At which strain along [010] under uniaxial stress does the density of CoSb2 (Pnnm) reach 8.300 g/cm³, within 0.007 g/cm³? This section answers the question with PET-MAD-S 1.6 calculations in UPET 0.3.1. You may choose only among -1, 0, +1 and +2 %, since no other settings can be run.

We start at +2 %. This gives 8.218 g/cm³. At this point the value is too low. It is known that stretching a crystal usually lowers its density, so the search moves to +1 %. The result there is 8.253 g/cm³.

From the last two runs, a linear estimate gives about -0.3 %. The run at 0 %, the nearest setting available, yields 8.284 g/cm³. That step was in the right direction, but short of the target. A run further on, at -1 %, gives 8.318 g/cm³. No available setting meets the tolerance. The neighbouring settings -1 % and 0 % give results on either side of 8.300 g/cm³, and of these 0 % comes closest with 8.284 g/cm³. Interpolating linearly between them, the target would be reached at about -0.5 %.